The question is this. At which share of Se replaced by S does the ionisation energy of BiSbTeSe2 (single layer) reach 6.0 eV, within 0.1 eV? We answer it with calculations using PBE in VASP 6.6.1. The atomic positions and cell shapes had already been relaxed with PBEsol. The present calculations start from those structures. Runs can only be made at 0, 50, 75 and 100 %.

We start at 50 %. The result is 5.7 eV. We are below the target so far. To learn which way to go, we calculate at 100 % as well, which gives 6.0 eV. The run at 100 % gives 6.0 eV, which is close enough to 6.0 eV. The search ends after two runs.